## Adjusting biaxial strain in the (001) plane to reach a set density in TiTaRe2 (P2/m)

Runs with PBEsol in SIESTA were made to find the biaxial strain in the (001) plane at which TiTaRe2 (P2/m) had a density of 16.186 g/cm³, within 0.010 g/cm³. The set of settings at which runs could be made was restricted to -1.5, -1, -0.5 and 0 %.

The first run, at -1 %, gave 16.341 g/cm³. The current value was too high, and stretching a crystal usually lowers its density. Accordingly, -0.5 % was chosen as the next setting. Its run gave 16.265 g/cm³. The last two runs, joined by a straight line, pointed to about +0.02 %. At 0 %, the closest available setting, the result was 16.184 g/cm³. This value was accepted as within the tolerance, which ended the search.